### Screening of crystals of space group Fm-3m that contain oxygen for a given transverse speed of sound

Among 14 crystals of space group Fm-3m that contain oxygen, we searched for one with a transverse speed of sound of 3.9 km/s to within 0.1 km/s. Each candidate was calculated in turn with PET-OMAD-S as implemented in UPET.

Each candidate is listed below with its known mean atomic mass.

```
candidate  mean atomic mass (u)
ZnWPb2O6                   76.0
Sr6ZrO8                    49.7
Ba2YTaO6                   64.1
K2TaVO6                    40.6
Rb2NbBiO6                  56.9
K2TaNbO6                   44.8
Rb2TaNbO6                  54.1
Ba2ZnTeO6                  56.4
AgW2O6                     63.5
Ba2ZrTiO6                  51.0
WMoO6                      47.0
Sr6SnO8                    51.5
Sr6TiO8                    46.8
Ba2NbAlO6                  49.1
```

In earlier results for crystals of space group Fm-3m that contain oxygen, crystals whose mean atomic mass is higher mostly have a lower transverse speed of sound. We rely on this trend when selecting candidates.

AgW2O6 was calculated first and gave a transverse speed of sound of 3.5 km/s.

Since the value was below the target, we chose a crystal with a lower mean atomic mass. The choice was Rb2NbBiO6, at 56.9 u, which gave 3.7 km/s.

A straight line through the last two results puts the target at a mean atomic mass of about 50.3 u. Of the remaining candidates, Sr6ZrO8 comes nearest, at 49.7 u, and it gave 3.4 km/s.

Sr6ZrO8 did not follow the rule of thumb, since its result lay further from the target. The mean atomic mass is thus only a partial guide. Since the value was below the target, we chose a crystal with a lower mean atomic mass. The choice was K2TaNbO6, at 44.8 u, which gave 4.4 km/s.

The last two results define a straight line that reaches the target at a mean atomic mass of about 47.2 u. The nearest remaining candidate, WMoO6 with 47.0 u, gave 4.6 km/s.

The result for WMoO6 moved away from the target, against the rule of thumb. So the mean atomic mass is not all that counts. To lower the result, the next candidate needed a higher mean atomic mass. Ba2NbAlO6, with 49.1 u, gave 3.9 km/s.

It is therefore the crystal that was looked for. The search required six runs.